### A screen of crystals that contain yttrium for a chosen density

Target: a density of 6.07 g/cm³, within 0.09 g/cm³, from a pool of 8 crystals that contain yttrium. Each run covers one candidate, using vdW-DF-cx in SIESTA 5.4.2. Each candidate's mean atomic mass is known beforehand and given below.

```
candidate  structure  mean atomic mass (u)
LaYAl2S6         R32                 47.41
LaYAl2Se6        R32                 75.56
YInO3            R32                 50.34
YScIn2N4         R3m                 52.44
LaYAl2O6         R32                 37.78
YPbPS         P4/mmm                 89.78
YAlO3           R-3c                 32.78
Y2H2C          I-4m2                 38.37
```

Earlier results for crystals that contain yttrium show that those with a higher mean atomic mass mostly have a higher density. This guides the choice of candidates.

A first run on YScIn2N4 yields 6.76 g/cm³.

The value lies above the target. Next is Y2H2C, whose mean atomic mass of 38.37 u is lower, and it gives 3.00 g/cm³.

The linear estimate from the last two results is a mean atomic mass of about 49.86 u. YInO3, with 50.34 u, is nearest among those left and gives 6.02 g/cm³.

The search is therefore over: this crystal meets 6.07 g/cm³.